The mean nearest-neighbour distance of LuYO3 (P3m1) was to be brought to 2.29 Å, within 0.01 Å, by choice of the biaxial strain in the (0001) plane. The runs used PBE in SIESTA 5.4.2. Runs were possible only at the following settings: -1, 0, +1 and +2 %.

The search began at 0 %, which gave 2.26 Å. The value so far was too low. Since stretching a crystal usually moves its atoms apart, the next run used +1 %, which gave 2.27 Å.

The direction was right but the step too short. The next run, at +2 %, gave 2.29 Å. This was within the tolerance, and the search ended after three runs.